We seek the share of Se replaced by Te at which Sn4Se3S5 (R3m) has a longitudinal speed of sound of 3.739 km/s, within 0.030 km/s. The calculations use PET-OMat-S in UPET 0.3.1. The search is limited to the settings 0, 33.3, 66.7 and 100 %.

We start at 33.3 %. The result is 3.639 km/s.

The result falls short of the target. We need a second point to see the trend. At 0 %, the value is 3.810 km/s.

The settings 0 % and 33.3 % are neighbours. The target 3.739 km/s lies between their results. Neither result is within the tolerance. The closest is 0 %, with 3.810 km/s. A straight line between the two results reaches the target at about 14 %.